For In4As2PN (Cm), the aim is to find the biaxial strain in the (001) plane at which the mean nearest-neighbour distance becomes 2.387 Å, within 0.001 Å. This was done with PET-OMAD-S, using UPET. I should say that runs are possible at 0, +0.8, +1.6 and +2.4 % and at nothing in between.

Starting at +0.8 %, the result was 2.391 Å. The value so far is too high. Since stretching a crystal usually moves its atoms apart, the next setting belongs on the side that corrects this, so I tried 0 %, which gives 2.387 Å. This result is close enough to 2.387 Å, so no further runs are needed. The search took two runs in total.